Task: find which of 8 crystals that contain oxygen had a bulk modulus of 108.0 GPa, within 4.0 GPa. The bulk modulus was calculated with SevenNet-l3i5 in SevenNet 0.13.0, one candidate at a time. Earlier calculations had given the volume per atom for every candidate. These values are listed below.

| candidate | volume per atom (Å³) |
|---|---|
| La4Se3SO2 (Pmc2_1) | 25.361 |
| AuBiO3 (Ama2) | 15.481 |
| ScAl3O6 (R3) | 9.460 |
| Sr2SnPbO6 (P4/mmm) | 14.870 |
| Ba2TiMnO6 (Fm-3m) | 12.870 |
| YTaO4 (Cmc2_1) | 13.640 |
| YCd4AsO4 (P4/mmm) | 17.296 |
| NaLaZr2O6 (P4/mmm) | 14.376 |

For crystals that contain oxygen, earlier results showed volume per atom and bulk modulus moving in opposite directions: where the volume per atom was larger, the bulk modulus was mostly lower. The candidates were chosen accordingly. The search began with ScAl3O6. Result: 209.0 GPa. Above target, so the search went to YCd4AsO4, whose volume per atom of 17.296 Å³ is larger. Result: 81.2 GPa. A linear estimate gave a volume per atom of about 15.653 Å³ for the target. Among the remaining crystals, AuBiO3 (15.481 Å³) came nearest. It gave 60.2 GPa. Contrary to the guide, AuBiO3 gave a result further from the target, which showed that the volume per atom was not all that counted. Search continued. Result too low. Moved to a smaller volume per atom with YTaO4 (13.640 Å³): 105.4 GPa. Its result lay within the tolerance, so this was the crystal looked for. The search ended after four runs.